We look for the biaxial strain in the (11-20) plane at which GaP (R-3m) has a volume per atom of 20.384 Å³, within 0.030 Å³, using PBE+D4 in CP2K. We can run the calculations at -1, 0, +0.5 and +1 %, and at no other settings.

The search begins with a run at 0 %, which gives 20.215 Å³. Our value is too low. It is known that stretching a crystal usually gives it more volume. Following that, we try +1 % and obtain 20.526 Å³.

A straight line through the last two runs reaches the target at about +0.54 %. The nearest available setting is +0.5 %, which gives 20.369 Å³. This is within the tolerance, so the search ends here.

For reference, here are all the runs in the order they were carried out.

```
strain (%)  volume per atom (Å³)
0                         20.215
1                         20.526
0.5                       20.369
```